Reaching a target minimum direct gap in WMo3S8 (single layer) through the strain along a shortest lattice vector under uniaxial stress

Runs with r2SCAN in GPAW were used to locate the strain along a shortest lattice vector under uniaxial stress at which the minimum direct gap of WMo3S8 (single layer) equals 1.59 eV to within 0.01 eV. Runs are restricted to the following settings: 0, +1.5, +3 and +4.5 %.

A first calculation at 0 % returns 1.78 eV. The opening run was at the limit of the settings and gave too high a value. All other settings are therefore on the same side, and +3 % came next. It returned 1.65 eV.

From the last two runs, a linear estimate lands at about +4.4 %. At +4.5 %, the closest setting available, the result is 1.59 eV. That is within the tolerance, so the search stops here.